### Finding the share of Ga replaced by B at which GaAs (zinc blende) reaches a given lattice parameter a

The task is to determine the share of Ga replaced by B that brings the lattice parameter a of GaAs (zinc blende) to 5.00 Å, allowing a deviation of 0.05 Å. Each run is a PBEsol calculation in GPAW. Consider only 0, 25, 75 and 100 %, since runs at any other setting are not possible here.

The run at 0 % returns 5.69 Å. The first value is too high, and it was obtained at an end of the range. Only one direction is left. Setting 25 % gives 5.46 Å.

A straight line through the last two runs reaches the target at about 75 %. The nearest available setting is 75 %, which gives 5.02 Å. The result is within the tolerance of the target value, so no further run is needed. The search took three runs.